# Adjusting biaxial strain in the (0001) plane to reach a chosen density for Ta4VWC6 (P3m1)

We want the biaxial strain in the (0001) plane that brings the density of Ta4VWC6 (P3m1) to 13.691 g/cm³, give or take 0.030 g/cm³. Calculations with rev-vdW-DF2, run in CP2K 2026.2, are used to find it. We can run at -3.6, -2.4, -1.2 and 0 % and at no other settings.

We begin at 0 %, which gives 13.506 g/cm³. Current result too low. Physically, stretching a crystal usually lowers its density. That points towards −2.4 %, which returns 13.906 g/cm³.

By a linear estimate the target sits at about −1.1 %, so the next run is at the nearest available setting, −1.2 %. Result: 13.711 g/cm³. This meets the target of 13.691 g/cm³ to within the tolerance, and the search ends.

Table of runs below, listed in the order they were carried out.

```
strain (%)  density (g/cm³)
0                    13.506
−2.4                 13.906
−1.2                 13.711
```